The task is to find the strain along [001] under uniaxial stress that brings the volume per atom of CuAg (P4/mmm) to 14.76 Å³, within 0.02 Å³. Each run is an EAM calculation in LAMMPS. Runs are available only at -3, -1.5, 0, +1.5 and +3 %.

The first run, at 0 %, gives 14.63 Å³. At this point the value is too low. A known fact helps here: stretching a crystal usually gives it more volume. It points the search toward +1.5 %. The value for +1.5 % is 14.72 Å³. The last step went the right way but not far enough. So the next run is at +3 %, further on. It gives 14.81 Å³. +1.5 % and +3 % are neighbouring settings. The target of 14.76 Å³ lies between their results. Neither result is within the tolerance. The closest run is +1.5 %, at 14.72 Å³. A straight line between the two results reaches the target at about +2.2 %.

All runs so far are collected below in the order in which they were carried out.

| strain (%) | volume per atom (Å³) |
|---|---|
| 0 | 14.63 |
| 1.5 | 14.72 |
| 3 | 14.81 |